Which of these 11 crystals of space group Immm that contain nitrogen has a lattice parameter a of 3.137 Å, within 0.008 Å? To find out, I calculate the lattice parameter a for one candidate at a time with PET-OMAD-S in UPET.

For every candidate the mean atomic mass is already available, as shown in the following table.

```
candidate	mean atomic mass (u)
Zr3CN2	52.28
Nb3CN2	53.12
Zr2Nb3CN4	52.92
Ti3CN2	30.60
Lu2Sc3N5	55.48
ScTi2N3	30.45
Al2InN3	35.13
Zr2Ti2NbN5	44.11
Ti2Nb3CN4	44.25
Zr2TiN3	45.39
Hf2Nb3CN4	70.37
```

Earlier results for crystals of space group Immm that contain nitrogen show that those with a higher mean atomic mass mostly have a larger lattice parameter a, so I used that to guide the choice. The first calculation, for Ti2Nb3CN4, gave 3.040 Å. Too low, so the search moved to a higher mean atomic mass. The next candidate, Lu2Sc3N5 with 55.48 u, gave 3.208 Å. A linear estimate from the last two results points to a mean atomic mass of about 50.73 u. I took Zr3CN2, the nearest of those left with 52.28 u, and got 3.247 Å. Against the rule of thumb, Zr3CN2 took the result further from the target. So the mean atomic mass is only part of the picture, and the search continues. Since the result is above the target, I moved to a lower mean atomic mass and took Zr2TiN3 (45.39 u), which gave 3.140 Å. That matches the target of 3.137 Å within the tolerance, so this is the crystal I was looking for. It took four runs to find it.